It is to be determined which of 11 crystals that contain lithium reaches a Young's modulus of 49.82 GPa, with a tolerance of 4.00 GPa. The calculations are run one candidate at a time in SevenNet, with SevenNet-l3i5.

For reference, formation energy is listed below for all candidates, taken from calculations made earlier.

```json
[
  {"candidate": "NaLiAl2O4", "structure": "C2/m", "formation energy (eV/atom)": -2.6100},
  {"candidate": "LiCuBr2", "structure": "P4/mmm", "formation energy (eV/atom)": -0.8724},
  {"candidate": "Li2Sn2O5", "structure": "Ccc2", "formation energy (eV/atom)": -1.6225},
  {"candidate": "LiAu7O4", "structure": "C2/m", "formation energy (eV/atom)": -0.2429},
  {"candidate": "LiNb4O5F", "structure": "P4/mmm", "formation energy (eV/atom)": -2.1768},
  {"candidate": "LiTi2O3", "structure": "P-3m1", "formation energy (eV/atom)": -2.5554},
  {"candidate": "NaLi2F3", "structure": "Immm", "formation energy (eV/atom)": -2.8625},
  {"candidate": "Sr2Li2SeSF2", "structure": "P4mm", "formation energy (eV/atom)": -2.5006},
  {"candidate": "LiSiBS4", "structure": "I-4", "formation energy (eV/atom)": -0.7176},
  {"candidate": "Li4Al3GaO8", "structure": "P1", "formation energy (eV/atom)": -2.5669},
  {"candidate": "LiGaS2", "structure": "P3m1", "formation energy (eV/atom)": -0.7247}
]
```

For crystals that contain lithium, earlier results indicate that the Young's modulus is mostly lower when the formation energy is higher. This trend was applied when selecting candidates. First, NaLi2F3 is tried, giving 81.21 GPa. The result is above the target. Sr2Li2SeSF2, whose formation energy is higher (-2.5006 eV/atom), is calculated next, and 72.60 GPa is obtained. The linear estimate from the last two results is a formation energy of about -1.5431 eV/atom. The remaining candidate nearest to that is Li2Sn2O5, at -1.6225 eV/atom, and it gave 50.77 GPa. The search is complete at this point. The crystal sought is this one, found after three runs.